Control of volume per atom in PbSe (rock salt) by share of Pb replaced by Cd

In this example, runs with PBEsol in CP2K 2026.2 are made at different settings of share of Pb replaced by Cd until the volume per atom of PbSe (rock salt) lies within 0.3 Å³ of 29.6 Å³. The admissible settings are 0, 25, 50, 75 and 100 %, and no values between them are computed.

The first run, at 75 %, gives 24.4 Å³.

The target is higher than this. A second run, at 100 %, is needed to see in which direction to proceed, and it gives 22.7 Å³.

The last step went the wrong way. The next run is therefore on the other side, at 50 %, and gives 26.2 Å³.

A straight line through the last two runs reaches the target at about 1 %. The nearest available setting is 0 %, which gives 29.5 Å³.

This meets the target of 29.6 Å³ within the tolerance. The search is complete.